The band gap of crystals that contain germanium: finding a match to a target

With PBE+D3 in CP2K, the band gap of 11 crystals that contain germanium is calculated in turn to find one within 0.10 eV of 1.95 eV. The table lists the volume per atom of each candidate from earlier calculations.

```
candidate  structure  volume per atom (Å³)
MgGeSn2N4         C2                15.249
ZnGeN2           R3m                11.928
Ge3N4         P6_3/m                12.730
Si2GeSnO8       P2/m                 9.479
Ge2SnPb         P3m1                31.392
Si3Ge8C           Pm                20.570
GeSnSe4        P-3m1                24.606
Ge4SeS7         P3m1                20.368
MgIn2GeO6         R3                11.470
Si3Ge3N8         P-6                11.537
GeO2          P6_222                16.671
```

Among crystals that contain germanium, a larger volume per atom mostly goes with lower values of band gap, according to earlier results. The search uses this. The first candidate is GeSnSe4, with a band gap of 0.00 eV. The value is too low, so Ge3N4 is tried next for its smaller volume per atom of 12.730 Å³. It gives 1.89 eV. This crystal is the one looked for, found after two runs.